Using LDA in VASP, we look for a crystal with a minimum optical phonon frequency of 194.8 cm⁻¹, within 5.0 cm⁻¹, among 13 crystals with the Heusler structure. The candidates are calculated one by one.

Earlier calculations give the mean nearest-neighbour distance of each candidate, listed in the table below.

| candidate | mean nearest-neighbour distance (Å) |
|---|---|
| AlFe2Mo | 2.4856 |
| CuAu2Sn | 2.7983 |
| VCo2Si | 2.4034 |
| TiZnIr2 | 2.6073 |
| CuPd2Sn | 2.6757 |
| Li2CuBi | 2.7305 |
| Mn2AuPd | 2.6585 |
| AgAuPd2 | 2.7087 |
| AlOs2Mo | 2.6315 |
| VAlOs2 | 2.5789 |
| TiNbAl2 | 2.7326 |
| CrCo2Si | 2.3908 |
| MnCrGa2 | 2.5216 |

Earlier results for crystals with the Heusler structure show that those with a larger mean nearest-neighbour distance mostly have a lower minimum optical phonon frequency. We use this to guide the choice. We start with MnCrGa2. Its minimum optical phonon frequency is 201.3 cm⁻¹. The result is above the target. We therefore pick a crystal with a larger mean nearest-neighbour distance, VAlOs2 (2.5789 Å), and get 197.8 cm⁻¹. VAlOs2 meets the target with 197.8 cm⁻¹, after two runs.